The aim is to find the strain along [010] under uniaxial stress at which the uniaxial stress of YSc2Al2InN6 (C2) reaches 4.8 GPa, within 0.5 GPa. This is determined by calculations with PET-OMAD-S in UPET. No settings other than -1.6, -0.8, +0.8 and +1.6 % are accessible to calculation.

The search begins at -0.8 %, where the result is -2.9 GPa.

At this stage the result was too low. It is known that more stretching needs more tensile stress. Accordingly, the search moved to +0.8 %, where the calculated value was 2.6 GPa.

A straight line through the last two runs reaches the target at about +1.44 %. The nearest available setting, +1.6 %, gives 5.0 GPa.

This result lies within the tolerance, and the search ended.

A complete list of the runs, in the order in which they were made, is given in the table below.

```
strain (%)  uniaxial stress (GPa)
-0.8                         -2.9
0.8                           2.6
1.6                           5.0
```